We search for the pressure that brings the density of MgTiO3 (R-3) to 4.042 g/cm³, within 0.009 g/cm³, using PBEsol calculations in Quantum ESPRESSO. Runs can be made at 0, 3, 6 and 9 GPa and at no other settings.

The first run, at 0 GPa, gives 3.906 g/cm³.

As the value is too low and pressure raises the density, the next run uses 3 GPa. The result is 3.973 g/cm³.

By linear estimate from the last two runs, the target lies at about 6.1 GPa. The run at 6 GPa, the nearest setting available, gives 4.036 g/cm³.

The result is within tolerance, which ends the search after three runs.